The strain normal to the plane of SiGeO4 (Cmmm) and the biaxial strain in the (100) plane needed to reach a given value

Our aim is to find the biaxial strain in the (100) plane at which SiGeO4 (Cmmm) has a strain normal to the plane of 0.563 %, within 0.080 %. To this end we carry out a series of PET-MAD-S 1.6+D3(BJ) calculations in UPET. Here the choice is limited: a run can be performed at -2, -1, +1 and +2 %, and at no other setting.

Starting at −1 %, we obtain 0.377 %.
We know that a crystal that is stretched in a plane usually gets thinner across it. With the current value too low, this points us toward −2 %, and the run there gives 0.765 %.
The search ends without a setting that hits the target. The results for the neighbouring settings −2 % and −1 % bracket 0.563 %, but neither lies within the tolerance. Interpolating linearly between them, the target would be reached at about −1.5 %, while the closest actual result is that of −1 %, 0.377 %.